Among 12 crystals that contain ruthenium, one with a density of states near the Fermi level of 0.584 states/eV per atom, within 0.020 states/eV per atom, was sought. Candidates were calculated one after another with PBE, using Quantum ESPRESSO 7.5.

For all candidates, the mean atomic mass was known beforehand:

| candidate | mean atomic mass (u) |
|---|---|
| FeRuSi4 (P4/mmm) | 45 |
| NbAlCoRu (P4mm) | 70 |
| Al6NiRu (P-6m2) | 40 |
| Cu6PdRuN2 (P4/mmm) | 62 |
| Ni3RuSi4 (Pm) | 49 |
| Sc2RuBiO6 (R3) | 50 |
| LaRu2Ge2 (I4/mmm) | 97 |
| Cu3Ru (Pmmm) | 73 |
| NbRu3 (Cu3Au type) | 99 |
| ZrRuN (Pmn2_1) | 69 |
| Tl3RuF6 (Fm-3m) | 83 |
| CoPtRuSi6 (P3m1) | 58 |

In earlier results for crystals that contain ruthenium, those with a higher mean atomic mass tended to have a higher density of states near the Fermi level. Candidates were chosen with this in mind. The search began with Tl3RuF6, which gave 0.752 states/eV per atom. To bring the value down, ZrRuN was calculated next, its mean atomic mass being 69 u and thus lower. The result was 0.572 states/eV per atom. This was the crystal sought, and the search ended after two runs.